We look for the biaxial strain in the (001) plane at which Li2Si2O5 (Ccc2) has a minimum direct gap of 9.25 eV, within 0.01 eV, using GLLB-SC in GPAW 26.7.0. All calculations start from structures relaxed with PBEsol. Only the settings 0, +1, +2 and +3 % are available for runs.

Our first run is at +1 %. It yields 9.30 eV. The value is above the target. Since one run gives no direction, we try +3 % next, which gives 9.20 eV. A linear estimate from the last two runs puts the target near +2.0 %. We run at +2 %, the closest setting available, and get 9.25 eV. That is close enough to the target of 9.25 eV, and the search stops.